The question is which share of As replaced by Sb gives Al4AsP3 (R3m) a band gap of 0.15 eV, to within 0.06 eV. I answered it with PBE calculations in CP2K 2026.2. All structures had been relaxed with r2SCAN before these runs. Runs are only available at 0, 33.3, 66.7 and 100 %.

A first run at 66.7 % gives 0.60 eV. Too high, but one run can't show which way to move. A second run at 33.3 %: 1.01 eV.

The step went the wrong way. At 100 %, on the other side, I get 0.15 eV. That is within the tolerance, so the search stops here.